A crystal with the wanted longitudinal speed of sound among crystals of three elements

We looked for a crystal with a longitudinal speed of sound of 9.197 km/s, give or take 0.200 km/s, among 10 crystals of three elements. Candidates were calculated one by one with PET-MAD-S 1.6 in UPET 0.3.1.

The table below lists the volume per atom of each candidate, as found in earlier calculations.

```
candidate	structure	volume per atom (Å³)
Ti5SiN8	R-3m	10.5
YSc2N3	I4/mmm	12.5
NbAlRu2	Heusler	14.6
Ti3TaSi4	Pm	14.8
PtRu2W	Amm2	14.5
YInN2	P4/mmm	13.7
NaInS2	I-42d	26.5
In5Sb3As2	R3m	32.3
GaWB	Cmcm	11.5
ZrHf3N4	R-3m	11.8
```

In earlier results for crystals of three elements, the ones with a larger volume per atom have mostly had a lower longitudinal speed of sound. We use this to pick the next candidate. A first calculation for GaWB gives a longitudinal speed of sound of 5.799 km/s. That is too low, so next comes a crystal with a smaller volume per atom: Ti5SiN8, at 10.5 Å³. It gives 9.337 km/s. Ti5SiN8 meets the target with 9.337 km/s, after two runs.